### Looking through crystals of two elements for the right Fermi velocity

We have 11 crystals of two elements and want one whose Fermi velocity is 10.35 ×10⁵ m/s, give or take 0.30 ×10⁵ m/s. The Fermi velocity is calculated with PBEsol in VASP, one candidate at a time. We already have the volume per atom for all candidates from earlier work, as follows.

| candidate | volume per atom (Å³) |
|---|---|
| GaPb (NiAs type) | 25.945 |
| Co3Cu (P-6m2) | 10.577 |
| TiW (Cmmm) | 15.636 |
| RbBi (P4/mmm) | 35.252 |
| Cr3Re (P4/mmm) | 12.122 |
| InAu (P3m1) | 22.372 |
| TaAl2 (P6/mmm) | 15.959 |
| InBi (Immm) | 28.978 |
| In3Cu (I4/mmm) | 21.010 |
| Cu3Si (I4/mmm) | 11.535 |
| Ta2Si (CdI2 type) | 17.175 |

In earlier results for crystals of two elements, those with a larger volume per atom have tended to show a higher Fermi velocity, and we use that to choose the next candidate. First up is InBi, with a Fermi velocity of 11.54 ×10⁵ m/s. The value is too high, so we went for GaPb, which has a smaller volume per atom of 25.945 Å³. It gives 10.19 ×10⁵ m/s. That matches the target of 10.35 ×10⁵ m/s, so this crystal is our answer and the search is done.